Aim: to find which of 13 crystals of space group P4mm has a maximum zone-centre phonon frequency without LO shift of 308 cm⁻¹, within 5 cm⁻¹. The maximum zone-centre phonon frequency without LO shift is calculated with PET-OMat-S in UPET, one candidate at a time.

Already available for all candidates is the mean atomic mass, tabulated below.

| candidate | mean atomic mass (u) |
|---|---|
| ScMnCoMo | 64 |
| CoNi2RuSi8 | 42 |
| CoNiRu2Si8 | 45 |
| CaV2C2 | 33 |
| ScNbGe2Te2 | 90 |
| Ti2Cu5AgW2 | 89 |
| CuPtMo2 | 113 |
| TiCoAg2 | 81 |
| Co3Au5 | 145 |
| Al3CuPd3Pt | 82 |
| TiVMnCu | 54 |
| Ti5Al10Co | 36 |
| TiFeCoPt | 89 |

Among crystals of space group P4mm, earlier calculations indicate that a higher mean atomic mass usually goes with a lower maximum zone-centre phonon frequency without LO shift, and the search is guided accordingly.

The search starts with Co3Au5, which gives 233 cm⁻¹. Since the value lies below the target, CuPtMo2 is chosen for its lower mean atomic mass of 113 u. Its result is 242 cm⁻¹. This is too low, so a crystal with a lower mean atomic mass is taken next: ScNbGe2Te2, with 90 u. It gives 240 cm⁻¹. The outcome for ScNbGe2Te2 runs counter to the expected tendency. Clearly more than the mean atomic mass matters here. The search is continued. Since the value lies below the target, ScMnCoMo is chosen for its lower mean atomic mass of 64 u. Its result is 308 cm⁻¹. That identifies the crystal in question, and the search stops here.